Runs with PBE in VASP were carried out on Al4GaBN6 (Cm) to find the pressure that gives a lattice parameter a of 11.207 Å, within 0.008 Å. Calculations can be carried out only at the following settings: 0, 3, 6 and 9 GPa.

A first run was made at 0 GPa, giving 11.259 Å.

The result so far is too high. Given that pressure usually shortens the lattice parameters, the appropriate next setting is 3 GPa, and the value obtained with it is 11.205 Å. This agrees with the target of 11.207 Å within the tolerance. The search is therefore completed, after two runs.